At which biaxial strain in the (0001) plane does the strain normal to the plane of LaLuO3 (P3m1) come to −1.2 %, within 0.2 %? I answered this with calculations using PBEsol in VASP 6.6.1. Only -2, -1, +1 and +2 % can be used as settings.

I started at −1 %, which gives 1.2 %. I found the value to be too high. As a crystal that is stretched in a plane usually gets thinner across it, the next setting to try was +2 %, and it gave −2.3 %. A linear estimate from the last two points gives about +1.1 %, so I chose the nearest available setting, +1 %. This yields −1.2 %. This is within the tolerance of the target, so I stopped the search here.